**Which biaxial strain in the (0001) plane brings ZrCrCN (R3m) to the wanted maximum atomic spin moment**

The question was at which biaxial strain in the (0001) plane the maximum atomic spin moment of ZrCrCN (R3m) reaches 1.82 μB, within 0.01 μB. I answered it with PBEsol calculations in Quantum ESPRESSO 7.5. For the setting itself, the options are limited to -1.5, -1, -0.5 and 0 %.

At 0 %, the first result was 1.88 μB. After the first result came back too high at an end of the range, the search could only go one way. −0.5 % was next in line and returned 1.85 μB.

Drawing a straight line through the last two results puts the target near −1.00 %, so I went to the closest setting, −1 %, and got 1.82 μB. That was close enough, so the search ended after three runs.